The question for BiSbTe2 (P3m1) is at which strain along [1-100] under uniaxial stress its volume per atom reaches 32.75 Å³, within 0.02 Å³. We are answering it with LDA calculations in SIESTA. We can carry out the calculations at -1.2, 0, +1.2 and +2.4 %, and at no other settings.

At +1.2 %, the starting point, the result is 32.88 Å³. So far the result is too high. Since stretching a crystal usually gives it more volume, we moved to 0 % next, and that gave 32.76 Å³. That result falls inside the tolerance, which completes the search.